### A crystal with a target density among crystals that contain tungsten

The target is a density of 8.4 g/cm³, within 0.2 g/cm³, among 12 crystals that contain tungsten. Each candidate's density is calculated in turn with PET-OMat-S+D3(BJ) in UPET.

Each candidate's mean atomic mass is known beforehand and listed here.

\begin{tabular}{lr}
\hline
candidate & mean atomic mass (u) \\
\hline
WMoSe4 (Cm) & 99.28 \\
W2Se3S (C2/m) & 106.11 \\
HfWO5 (I4mm) & 63.19 \\
WMoTeSe3 (P3m1) & 107.38 \\
GaCuW2O8 (P2) & 52.41 \\
WMoTe2Se2 (P-6m2) & 115.49 \\
W4TeSe7 (Cm) & 117.98 \\
Sr2NiWO6 (Fm-3m) & 51.38 \\
W2TeSe3 (P2\_1/m) & 122.03 \\
W3MoTe2Se6 (Pm) & 114.71 \\
WS3 (P4/ncc) & 70.00 \\
W2Mo2Se5S3 (Cm) & 87.55 \\
\hline
\end{tabular}

Earlier results for crystals that contain tungsten point to a rule that holds for most of them: a higher mean atomic mass goes with a higher density. The candidates were picked on that basis.

For WMoTe2Se2, the first candidate, the result is 8.7 g/cm³. That is too high, so the next candidate has a lower mean atomic mass: WMoTeSe3, at 107.38 u. It gives 8.5 g/cm³. This is the crystal I was looking for, so the search ends here.